The aim is to find the pressure at which Zn4TeS3 (Cm) has a lattice parameter b of 4.00 Å, to within 0.01 Å. Runs are made with Stillinger-Weber in LAMMPS. Possible runs are restricted to the settings 0, 2, 4, 6 and 8 GPa.

The first run, at 4 GPa, gives 3.97 Å. The value so far is too low. Since pressure usually shortens the lattice parameters, the next setting should lie on the side that corrects this, so the next run uses 2 GPa. It gives 3.98 Å. A linear estimate through the two latest runs points to about −2.0 GPa. Taking the nearest setting, 0 GPa, we obtain 4.00 Å. This is within the tolerance, so the search stops here.